## A target band gap among crystals that contain indium

The aim is a crystal with a band gap of 1.06 eV, within 0.09 eV, chosen from 9 crystals that contain indium. Candidates are calculated one by one with HSE06+D3(BJ)-ATM in the unnamed code. The geometries used here come from an earlier relaxation with PBE, which is a different method.

For every candidate the mean atomic mass is known in advance, as the following table shows.

| candidate | structure | mean atomic mass (u) |
|---|---|---|
| InGaZnO4 | R3m | 44.8 |
| AlIn3As2P2 | Amm2 | 72.9 |
| InCuSe2 | I-42d | 84.1 |
| InN | wurtzite | 64.4 |
| In4SbAs3 | P3m1 | 100.7 |
| AlGaIn5N7 | R3m | 54.9 |
| In2WO6 | P4_2/mnm | 56.6 |
| AlGa4In3P8 | Pm | 56.1 |
| Sc4InN5 | I4/mmm | 36.5 |

I rely on a pattern seen earlier for crystals that contain indium: those with a higher mean atomic mass mostly show a smaller band gap.

My first choice is InN, with a result of 0.55 eV. That is too low, so I turn to a crystal with a lower mean atomic mass: AlGaIn5N7, at 54.9 u. It gives 0.90 eV. Since the value lies below the target, I choose a crystal with a lower mean atomic mass. This is InGaZnO4 (44.8 u), which gives 2.79 eV. I was aiming for 1.06 eV. By the guiding rule and what I have computed, the mean atomic mass of the crystal I am after should lie between 44.8 u and 54.9 u. None of the remaining candidates sits in that interval, so I end the search. The closest was AlGaIn5N7, at 0.90 eV.